Using VASP with PBE+D3(BJ), we determined which share of Bi replaced by Sb brings the lattice parameter a of LiInBi8Te14 (P2/m) to 7.468 Å, allowing a deviation of 0.006 Å. Runs are available at 0, 12.5, 50 and 87.5 % and at no other settings.

The first run, at 0 %, gives 7.532 Å. Since the first run was made at an extreme setting and the value obtained was too high, the remaining settings all lie on one side. Of these, 12.5 % is the next, and it gives 7.516 Å. From the last two runs, a linear estimate puts the target at approximately 50 %. At 50 %, the closest available setting, the value is 7.468 Å. With the target of 7.468 Å now matched within the tolerance, the search ends after three runs.